Finding the pressure that gives SrTiGa2Pt2 (Imm2) a chosen lattice parameter c

For SrTiGa2Pt2 (Imm2), the question is at which pressure the lattice parameter c reaches 7.3814 Å, within 0.0050 Å. Calculations with PBE in VASP answer it one run at a time. The calculations can only be carried out at a fixed set of settings, namely 0, 0.5, 1 and 2 GPa.

At 2 GPa, the starting point, the result is 7.2797 Å. The value so far is too low. Since pressure usually shortens the lattice parameters, the next setting to try is 1 GPa, on the side this points to. It gives 7.3341 Å. Following a straight line through the latest two runs leads to roughly 0.13 GPa. At 0 GPa, the closest setting, the value is 7.3843 Å. The target of 7.3814 Å has now been reached closely enough, and the search finishes after three runs.

The following table gathers the runs from the account above, from first to last.

```
pressure (GPa),c (Å)
2,7.2797
1,7.3341
0,7.3843
```